To identify which of 16 crystals of space group R-3 reaches a maximum zone-centre phonon frequency without LO shift of 1353.84 cm⁻¹ within 30.00 cm⁻¹, the maximum zone-centre phonon frequency without LO shift is calculated candidate by candidate with MACE-MPA-0 as implemented in MACE.

Known values of the mean atomic mass for the candidates are collected in the following table.

| candidate | mean atomic mass (u) |
|---|---|
| Ni5CuSe6 | 69.2 |
| TaPb2BiO6 | 90.0 |
| CuSnO3 | 46.1 |
| BaY2FeO6 | 46.7 |
| TlCuC2O6 | 38.8 |
| Ba2TaSbO6 | 67.3 |
| Sc2SnPbO6 | 51.2 |
| LaCd2SbO6 | 58.1 |
| La2ZnSiO6 | 46.7 |
| La2CdMoO6 | 58.2 |
| HfCdB2O6 | 40.9 |
| MnFeBi2O6 | 62.5 |
| Li2NbBiO6 | 41.2 |
| AlCuC2O6 | 21.1 |
| ZnHgC2O6 | 38.6 |
| LaMg2SbO6 | 40.5 |

Earlier results indicate that, within crystals of space group R-3, the maximum zone-centre phonon frequency without LO shift mostly falls as the mean atomic mass rises: those with a higher mean atomic mass have a lower maximum zone-centre phonon frequency without LO shift. The search was directed on this basis. A value of 523.07 cm⁻¹ is found for the first candidate, CuSnO3. The value is too low, and AlCuC2O6, having a lower mean atomic mass of 21.1 u, is therefore examined. It gives 1355.17 cm⁻¹. The target of 1353.84 cm⁻¹ is reached within the tolerance, and the search was completed after two runs with this crystal.